**Tuning the minimum direct gap of As2Te3 (C2/m) by number of layers**

To establish the number of layers that gives As2Te3 (C2/m) a minimum direct gap of 0.548 eV, within 0.020 eV, a series of PBE+D3(BJ) calculations is run in VASP 6.6.1. Calculations are available only at 1, 2, 3 and 4 layers.

A first calculation at 2 layers yields 0.588 eV.

Since the result exceeds the target and the direction of the dependence is not yet known, a further run follows at 1 layer. The result there is 0.849 eV.

Since the previous step took the result further from the target, a setting on the other side is tried next. At 3 layers, the result is 0.545 eV.

With 0.545 eV at 3 layers, the target is met. In total, three runs were needed.